### The volume per atom of crystals of two elements: a search for a wanted value

The task is to find, among 13 crystals of two elements, a crystal with a volume per atom of 14.40 Å³, within 0.30 Å³. We calculate the volume per atom for one candidate after another, with PBEsol+D4 in GPAW 26.7.0. The table below lists the mean atomic mass of each candidate, which is already known.

| candidate | structure | mean atomic mass (u) |
|---|---|---|
| Fe3Ge | Fm-3m | 60.0 |
| KI | rock salt | 83.0 |
| BP | zinc blende | 20.9 |
| PtMo3 | Cu3Au type | 120.7 |
| SiO2 | P6_422 | 20.0 |
| Nb3Sn | Pm-3n | 99.4 |
| Mo3Si | Pm-3n | 79.0 |
| Al3Cu | P4/mmm | 36.1 |
| AlRu | CsCl type | 64.0 |
| NbW | Cmmm | 138.4 |
| AlAu | CsCl type | 112.0 |
| Ti3Al | Fm-3m | 42.6 |
| AgPt3 | Cu3Au type | 173.3 |

Among crystals of two elements, a higher mean atomic mass has mostly gone together with a larger volume per atom in earlier results. This helps us decide which candidate to try next.

The calculation for AlRu comes first and gives 13.03 Å³. This is too low, so we turn to a crystal with a higher mean atomic mass: Mo3Si, whose mean atomic mass is 79.0 u. It gives 14.20 Å³. Since this falls within the tolerance, this crystal is the answer, found after two runs.